Setting the volume per atom of TaW2 (Fmmm) through adjustment of the strain along [010] under uniaxial stress

Using VASP with PBE, a series of runs is made to locate the strain along [010] under uniaxial stress at which the volume per atom of TaW2 (Fmmm) matches 16.769 Å³ to within 0.007 Å³. It should be borne in mind that the workflow permits runs at -0.75, 0, +0.75 and +1.5 % alone.

The first run, at 0 %, gives 16.728 Å³. It is known that stretching a crystal usually gives it more volume. With the present value too low, the search therefore moves to +0.75 %, which returns 16.773 Å³. This falls within tolerance, so the search is complete after two runs.